I look for a band gap of 0.800 eV, within 0.090 eV, among 13 crystals of space group P6_3/mmc that contain sulfur. Each candidate is calculated separately with PBEsol in VASP 6.6.1.

Each candidate's volume per atom, taken from earlier calculations, is shown below.

```
candidate  volume per atom (Å³)
LiS                       15.81
Zr2SN2                    14.24
Li2S                      15.30
YTlS2                     25.00
GaInS3                    20.91
K2S                       27.82
Nb2BS                     13.78
TaSnS2                    20.37
Cs2S                      36.38
Nb2SN                     13.19
ScTlS2                    22.20
Na2S                      19.93
Rb2S                      31.72
```

Previous results for crystals of space group P6_3/mmc that contain sulfur link volume per atom and band gap. Those with a larger volume per atom mostly have a larger band gap, and I choose on that basis.

First candidate: TaSnS2. Result: 0.000 eV.

Below target. The next choice is YTlS2, with a larger volume per atom of 25.00 Å³, giving 1.304 eV.

Linear estimate: the target lies near a volume per atom of 23.21 Å³. The closest remaining candidate is ScTlS2 (22.20 Å³), which gives 0.756 eV.

That is the crystal sought. I needed three runs to find it.